### A target effective electron mass among crystals that contain oxygen

Here the search runs over 10 crystals that contain oxygen. The aim is an effective electron mass of 1.20 mₑ, within 0.04 mₑ, and each candidate is calculated separately with LDA in SIESTA.

The table below lists the band gap of each candidate, as known from earlier calculations.

```
candidate	structure	band gap (eV)
ScTaO4	Pc	3.0
Si3GeO8	C2/m	3.8
Mg2ZnCdO4	Pm	1.5
Na2TaNbO6	R3	2.6
TaAgO3	cubic perovskite	1.7
MgZn6CdO8	Cm	1.0
NaBiO3	R3c	0.5
WPbO4	Pnna	2.0
YInO3	R32	2.6
ZrHfO4	P2_1	3.7
```

In earlier results for crystals that contain oxygen, the crystals whose band gap is larger mostly have an effective electron mass that is larger. This trend guides the choice.

The first candidate is Mg2ZnCdO4, whose effective electron mass comes out as 0.25 mₑ. To bring the value up, we move to a larger band gap and take ScTaO4, at 3.0 eV. The calculation gives 1.22 mₑ. Since the result is within the tolerance, the search has found its crystal.